**Finding the biaxial strain in the (0001) plane at which Sc2Ge2Te5 (P-3m1) reaches a chosen minimum direct gap**

Here the aim is to adjust the biaxial strain in the (0001) plane until the minimum direct gap of Sc2Ge2Te5 (P-3m1) comes within 0.003 eV of 0.876 eV. Each run is a calculation with rVV10 in the unnamed plane-wave code. It should be kept in mind that runs are possible at -2.4, -1.2, 0, +1.2 and +2.4 % and at no other settings.

Our starting point is 0 %, which gives 0.850 eV. So far the result is too low. To find out which direction raises it, we try −1.2 % and obtain 0.876 eV. With this result the target is met within the tolerance. In total the search required two runs.